Which pressure brings the density of Ta2O5 (I4/mmm) to 5.56 g/cm³, within 0.02 g/cm³? Calculations with PBE, carried out in SIESTA, settle this. Only the settings 0, 2.5, 5 and 10 GPa can be computed.

We begin at 0 GPa. The result is 5.47 g/cm³. The current value is too low. Since pressure raises the density, the setting should move accordingly. The next run uses 5 GPa. Its value is 5.67 g/cm³.

A linear estimate from the last two runs puts the target near 2.2 GPa. We run at 2.5 GPa, the closest available setting, and obtain 5.57 g/cm³. This lies within the tolerance. The search ends here.